Which of the crystals that contain tin has the wanted mean nearest-neighbour distance

Which of 12 crystals that contain tin has a mean nearest-neighbour distance of 2.314 Å, within 0.030 Å? The mean nearest-neighbour distance is calculated with AM05 in SIESTA 5.4.2, one candidate at a time.

The table lists the known mean atomic mass for each candidate.

```
candidate	mean atomic mass (u)
SiSn (R3m)	73
Au3Sn (P-6m2)	177
Cu2ZnSnS4 (P-42m)	55
BaCaSn2O6 (P4/mmm)	51
SrZrAg2Sn2 (R3m)	105
TiSnPb2O6 (P4/mmm)	68
Si8GeSn6C (Cm)	64
Cu5Sn (R32)	73
Sr2ZrSnO6 (P4/mmm)	48
Ge2SnTeS2 (Imm2)	76
Ag5Sn (R32)	110
Si4Ge7Sn3 (R3m)	70
```

For crystals that contain tin, earlier results link a higher mean atomic mass to a larger mean nearest-neighbour distance in most cases, which helps pick the next candidate.

1. Ge2SnTeS2 comes first. Its mean nearest-neighbour distance is 2.706 Å.
2. That is too high, so the next candidate has a lower mean atomic mass: Sr2ZrSnO6, at 48 u. It gives 2.217 Å.
3. The last two results, joined by a straight line, reach the target at a mean atomic mass of about 54 u. Of those left, Cu2ZnSnS4 (55 u) is closest. It gives 2.318 Å.

A match. Search finished after three runs.